### Adjusting share of Si replaced by Al to obtain a given density of states near the Fermi level for RuWSi (P-62m)

Using PySCF 2.15.1 with PBEsol, I determine at which share of Si replaced by Al the density of states near the Fermi level of RuWSi (P-62m) is 0.858 states/eV per atom, to within 0.007 states/eV per atom. I took the crystal structures from a previous relaxation with PBE. The protocol allows runs at 0, 33.3, 66.7 and 100 % and at no other settings.

I begin with a run at 66.7 % and obtain 0.753 states/eV per atom.

The value is too low, but I do not yet know the direction. At 0 %, I obtain 0.855 states/eV per atom.

This is within the tolerance, so I stop here.